Which of 11 crystals of space group Pmm2 that contain platinum has a net spin moment per atom of 0.8 μB, within 0.1 μB? Calculations with PBE in FLEUR, one candidate at a time, can find out. Before these calculations, the crystal structures had been relaxed with PBEsol. Each candidate's density of states near the Fermi level has been calculated before, and the values are listed below.

```
candidate    DOS within 0.2 eV of the Fermi level (states/eV per atom)
Mn2FeCu4Pt                                                         0.6
CoCu2Pt2Rh                                                         1.2
FeCoNiPt                                                           1.0
MnNi2Pt                                                            1.0
Mn2CoNi4Pt                                                         1.1
MnCoPdPt5                                                          1.2
Mn2FePd4Pt                                                         0.8
Mn2FeNi4Pt                                                         1.1
MnFeNi5Pt                                                          0.8
Mn2Ni4PdPt                                                         1.0
Fe2Ni2PdPt3                                                        0.9
```

Previous results offer a hint for crystals of space group Pmm2 that contain platinum: where the density of states near the Fermi level is higher, the net spin moment per atom is mostly smaller. A calculation for Mn2FeCu4Pt opens the search and yields 1.3 μB. Above the target, then. Next in line is FeCoNiPt, chosen for its higher density of states near the Fermi level of 1.0 states/eV per atom, and it gives 1.4 μB. Here FeCoNiPt goes the wrong way, which shows that density of states near the Fermi level is not the whole story. The search continues. Since the value is above the target, MnCoPdPt5 follows, its density of states near the Fermi level of 1.2 states/eV per atom being higher. It returns 0.8 μB. Finally, MnCoPdPt5 hits the mark with 0.8 μB, and no further runs are needed.